The task is to find, among 13 crystals that contain tin, one whose mean nearest-neighbour distance is 2.7817 Å within 0.0300 Å. Candidates are calculated one by one with r2SCAN+rVV10, using VASP.

As a guide, the known mean atomic mass of each candidate is collected in the table that follows.

| candidate | structure | mean atomic mass (u) |
|---|---|---|
| Ge2SnSb2S6 | R3m | 64 |
| MnNi6Sn | P4/mmm | 66 |
| SnPb5O8 | P-1 | 92 |
| HfSnTe2Se2 | P3m1 | 118 |
| Ga2Sn2Te5 | P-3m1 | 113 |
| SnSe | P6_3mc | 99 |
| Hf3SnO8 | Pm-3m | 65 |
| Ge7SnSe8 | Cm | 79 |
| MgSnSe2 | P4mm | 75 |
| MgZn2Sn3O6 | P4mm | 51 |
| Ag2Sn | antifluorite | 111 |
| Si4Ge11Sn | Pm | 64 |
| ZnCd2Sn3O6 | P4mm | 62 |

Earlier results for crystals that contain tin show that those with a higher mean atomic mass mostly have a larger mean nearest-neighbour distance. This trend guides the choice of candidates.

For ZnCd2Sn3O6, the first candidate, the calculation gives 2.1635 Å. With the last value too low, Ag2Sn is taken next, as its mean atomic mass (111 u) is higher. The calculation yields 2.7866 Å. Here the target of 2.7817 Å is met, and the crystal in question has been found after two runs.